# Finding the share of W replaced by Mo that gives W2SeS3 (single layer) the wanted effective electron mass

At which share of W replaced by Mo does the effective electron mass of W2SeS3 (single layer) reach 0.351 mₑ, within 0.009 mₑ? I ran optB88-vdW calculations in SIESTA to find out. These runs start from structures that r2SCAN had already relaxed. Calculations were possible at 0, 25, 50, 75 and 100 %, and at no other settings.

First run at 100 %: 0.474 mₑ.

First run: an extreme setting, and the value is too high. There is nothing further out in that direction, so the search moves the other way. 75 % gives 0.441 mₑ.

A linear estimate gives about 7 %. The closest available setting is 0 %, with 0.334 mₑ.

With the target bracketed by 0 % and 75 %, 50 % is the next setting to try, and it gives 0.409 mₑ.

Target is somewhere between 0 % and 50 %. Next run at 25 %: 0.378 mₑ.

This search ends without a match. The target, 0.351 mₑ, falls between the results for the neighbouring settings 0 % and 25 %, and neither is close enough. 0 % comes nearest, with 0.334 mₑ. A linear estimate puts the target at roughly 10 %.